Selecting a crystal with a target band gap from crystals of space group I-4

The question addressed here is which of 10 crystals of space group I-4 has a band gap of 2.19 eV, within 0.10 eV. The band gap is calculated with LAK in VASP for one candidate at a time. The crystal structures used in these calculations had previously been relaxed with r2SCAN.

For all candidates the mean atomic mass is known in advance, as the following table shows.

| candidate | mean atomic mass (u) |
|---|---|
| BaCaGe2H4O8 | 28.4 |
| AlGaIn2N4 | 47.8 |
| KLaZrTiO6 | 41.3 |
| Al4GaN5 | 24.8 |
| ZrHfNbVO8 | 45.1 |
| In2HgTe4 | 134.4 |
| Al4GaP5 | 33.3 |
| Al4GaAs5 | 55.2 |
| In4As2PN | 81.8 |
| Al4GaSb5 | 78.6 |

Among crystals of space group I-4, a higher mean atomic mass has mostly gone together with a smaller band gap in earlier results, which provides a guide for the search.

The first candidate is Al4GaSb5, and its band gap is calculated to be 1.54 eV. This falls short of the target, and the search therefore turns to a crystal with a lower mean atomic mass, namely Al4GaAs5 (55.2 u). Its result is 2.14 eV. This is accordingly the crystal that the search set out to find.